Runs with SevenNet-l3i5 in SevenNet are used to pin down the biaxial strain in the (10-10) plane at which the density of Y2Sc3N5 (R-3m) equals 4.997 g/cm³, to within 0.008 g/cm³. Runs can only be done at -2.25, -1.5, -0.75 and 0 %. Nothing in between is available.

The first run, at 0 %, gives 4.946 g/cm³.
Because stretching a crystal usually lowers its density, and the current value is too low, -0.75 % is the setting to try next. It gives 4.999 g/cm³.
Inside the tolerance, so no further runs are needed. Two runs in all.